Among 11 crystals of four elements, a crystal with a density of 6.049 g/cm³, within 0.300 g/cm³, is sought. Candidates are calculated one after the other with PBE in CP2K.

The following table gives the mean atomic mass, already known, for each candidate.

```
candidate	mean atomic mass (u)
ZrHf2Nb2N5 (Immm)	70
Zn4Si3GeP8 (P-4)	42
RbZn2AsS (I-4m2)	65
Al2GaP2N (I-4m2)	33
Cs2Cd3SeN2 (P6/mmm)	89
GeSnTeSe (R3m)	99
NaLaPb2O6 (Amm2)	67
Zn2Hg2TeS3 (P3m1)	94
Li4YNbO6 (C2)	25
Ni3PtSiGe3 (Pm)	77
IrRuSiGe (Pmn2_1)	99
```

Among crystals of four elements, a higher mean atomic mass has mostly been found together with a higher density in earlier results. The choice of the next candidate is guided by this.

A first calculation was made for Zn4Si3GeP8, giving 3.507 g/cm³. Since the result was too low, RbZn2AsS was chosen next for its higher mean atomic mass of 65 u. A value of 3.823 g/cm³ was obtained. To bring the result up, a candidate with a higher mean atomic mass is needed. The next calculation is for Cs2Cd3SeN2, with a mean atomic mass of 89 u, and gives 3.909 g/cm³. The value is too low. The search moves to a higher mean atomic mass. For GeSnTeSe, with 99 u, the result is 5.770 g/cm³. With this result, the crystal sought is identified, and the search is stopped.